### Tuning the strain normal to the plane of TaVCu6Se8 (P-4m2) by biaxial strain in the (001) plane

At which biaxial strain in the (001) plane does the strain normal to the plane of TaVCu6Se8 (P-4m2) come to 0.932 %, within 0.090 %? We answer this with calculations using PBEsol in VASP. The settings available for the runs were -2, -1, +1 and +2 %, and no others.

At +1 %, the first calculation gives -0.425 %. The value so far is too low. Since a crystal that is stretched in a plane usually gets thinner across it, the next setting should lie on the side that corrects this, so we try -2 %, which gives 0.945 %. That is close enough to the target of 0.932 %, and the search stops after two runs.